### Matching a required formation energy among crystals that contain calcium

One at a time, candidates from 13 crystals that contain calcium are calculated with SevenNet-l3i5 in SevenNet until one shows a formation energy of −1.5440 eV/atom, within 0.1000 eV/atom. The table below lists the mean nearest-neighbour distance of each candidate, taken from calculations made earlier.

```
candidate           mean nearest-neighbour distance (Å)
CaZrS3 (Pnma)                                    2.6126
SrCaHf2O6 (Fm-3m)                                2.2320
CaLa2SnO6 (R-3)                                  2.1750
Ca3TiP2C (P-6m2)                                 2.5741
CaHfAl2O6 (Imm2)                                 1.9477
Ca2ZnCdO4 (P4/mmm)                               2.3432
BaCaZr2O6 (Cmmm)                                 2.2304
KCaZrTaO6 (F-43m)                                2.1874
CaLaAlO4 (I4mm)                                  2.0665
CaSn2O5 (C2/c)                                   2.0298
Na4CaCS (P-6m2)                                  2.6637
Ca2In2O5 (C2/c)                                  2.1708
CaCdSi2O6 (C2/c)                                 1.7613
```

The choice of candidates rests on earlier results for crystals that contain calcium: in these, a larger mean nearest-neighbour distance usually comes with a higher formation energy.

First, KCaZrTaO6 is calculated. Its formation energy comes out as −2.9006 eV/atom.

Too low a result calls for a larger mean nearest-neighbour distance. The choice falls on Ca3TiP2C, whose mean nearest-neighbour distance is 2.5741 Å, and it gives −0.4796 eV/atom.

A straight line through the last two results suggests a mean nearest-neighbour distance near 2.4041 Å. Ca2ZnCdO4, at 2.3432 Å, is the nearest remaining candidate and yields −2.0098 eV/atom.

Taken together, the results and the rule that guided the search place the wanted crystal at a mean nearest-neighbour distance between 2.3432 Å and 2.5741 Å. None of the candidates not yet computed falls in this interval, so the search ends without a match. The closest result is that of Ca2ZnCdO4, at −2.0098 eV/atom.